## Which of the crystals of space group Pm has the wanted band gap?

Which of these 8 crystals of space group Pm has a band gap of 2.75 eV, within 0.10 eV? To answer that, the candidates were calculated one at a time with r2SCAN0 in the unnamed code. For the crystal structures, a relaxation with another method, PBEsol, was done first. What we did know from the start is the mean atomic mass of each crystal:

```
candidate	mean atomic mass (u)
HfSi3Ge2N8	37.1
Si3Ge2PbN8	39.2
Al2Ga4Sb3P3	65.9
Al2Ga4As3P3	54.2
Li6AsPO8	17.2
Si3Ge2SnN8	32.9
ZrSi3Ge2N8	30.9
ZrHfTi2O8	41.1
```

Earlier results for crystals of space group Pm show that those with a higher mean atomic mass mostly have a smaller band gap. That gives a sensible way to choose which candidate to try.

For the first run I took ZrHfTi2O8, and the result is 5.47 eV. That is too high, so the next candidate should have a higher mean atomic mass: Al2Ga4Sb3P3, with a mean atomic mass of 65.9 u. It gives 1.18 eV. A linear estimate from the last two runs gives a mean atomic mass of roughly 56.8 u. The nearest crystal still available is Al2Ga4As3P3 (54.2 u), with a result of 2.74 eV. That is close enough to 2.75 eV, so the search stops with this crystal.